## Finding the right biaxial strain in the (0001) plane for a chosen band gap in Al2O3 (R-3c)

At which biaxial strain in the (0001) plane does the band gap of Al2O3 (R-3c) reach 8.651 eV, give or take 0.030 eV? Calculations with G0W0@PBE in VASP 6.6.1 can answer that. The atomic positions and cell shapes come from an earlier relaxation with PBEsol. Runs are possible at -0.5, 0, +0.5 and +1 %, and at no other settings.

The search opens at 0 %, with a result of 8.836 eV.

That lies above the target. To see which way to go, a second run is made at +1 %, and it gives 8.476 eV.

The last two runs, joined by a straight line, reach the target at roughly +0.51 %. So the next run is at +0.5 %, the nearest setting available, giving 8.656 eV.

That is within the tolerance, so the search ends here after three runs.